Finding the thickness of a film with (001) faces that gives Cs2Te (Pnma) the minimum direct gap we want

For Cs2Te (Pnma), we look for the thickness of a film with (001) faces that brings the minimum direct gap to 1.757 eV, within 0.004 eV. Each run uses PBEsol in VASP. The runs are limited to 5.7, 11.4, 17.1 and 22.8 Å, and nothing in between.

At 5.7 Å, our first calculation gives 1.549 eV.

Starting at an end of the range, we get a value that is too low. That leaves one direction to search in. 17.1 Å comes next and gives 1.765 eV.

With the target trapped between 5.7 Å and 17.1 Å, we run 11.4 Å next, which gives 1.755 eV.

This one lands close enough to 1.757 eV, inside the tolerance, and the search ends.

The table below lists every run from above, in the order we ran them.

```
thickness (Å)	minimum direct gap (eV)
5.7	1.549
17.1	1.765
11.4	1.755
```